Among 12 crystals that contain oxygen, one with a volume per atom of 19.30 Å³, within 0.40 Å³, is sought. Calculations use PBE in VASP, one candidate per run.

Each candidate's mean atomic mass is known in advance:

```json
[
  {"candidate": "Bi2Te2O", "structure": "P-3m1", "mean atomic mass (u)": 138},
  {"candidate": "S3N2O", "structure": "P6/mmm", "mean atomic mass (u)": 23},
  {"candidate": "Ga2SnO3", "structure": "P6/mmm", "mean atomic mass (u)": 51},
  {"candidate": "Ti3O", "structure": "I4/mmm", "mean atomic mass (u)": 40},
  {"candidate": "CdBiO4", "structure": "P6/mmm", "mean atomic mass (u)": 64},
  {"candidate": "Be2SeO4", "structure": "I-4", "mean atomic mass (u)": 23},
  {"candidate": "La2O3", "structure": "Pm-3m", "mean atomic mass (u)": 65},
  {"candidate": "Mg2SO", "structure": "P4/mmm", "mean atomic mass (u)": 24},
  {"candidate": "IrO", "structure": "P4/mmm", "mean atomic mass (u)": 104},
  {"candidate": "Ge2Sb2O", "structure": "P3m1", "mean atomic mass (u)": 81},
  {"candidate": "Zr3SiO8", "structure": "P-43m", "mean atomic mass (u)": 36},
  {"candidate": "Ba2TiO4", "structure": "P4/mmm", "mean atomic mass (u)": 55}
]
```

In earlier results for crystals that contain oxygen, the mean atomic mass and the volume per atom mostly rise together. A candidate with a higher mean atomic mass is therefore expected to have a larger volume per atom. The search starts with Be2SeO4: volume per atom is 10.35 Å³. The value is too low. Ge2Sb2O, whose mean atomic mass is higher at 81 u, gives 22.01 Å³. From a straight line through the last two points, the target lies at a mean atomic mass of roughly 68 u. La2O3, with 65 u, comes closest and gives 19.14 Å³. The result lies within the tolerance, so the search stops at this crystal.